Using VASP 6.6.1 and PBE, we look for the strain along [001] under uniaxial stress at which the calculated volume per atom of Mn3Fe9Co4 (Pmmm) equals 11.422 Å³, allowing a deviation of 0.005 Å³. The set of possible settings is fixed: runs can be made at -1.5, -0.75, 0, +0.75 and +1.5 %, but not at any other value.

Our first run is at −1.5 %, and it comes out at 11.354 Å³. Since the value is too low and stretching a crystal usually gives it more volume, there is no need to test settings on the other side. The next run, at −0.75 %, produces 11.378 Å³.

If we draw a straight line through the two most recent results, it meets the target near +0.62 %. We therefore run at +0.75 %, the closest setting we can use, and get 11.425 Å³. The result is within the accepted tolerance, so we can stop.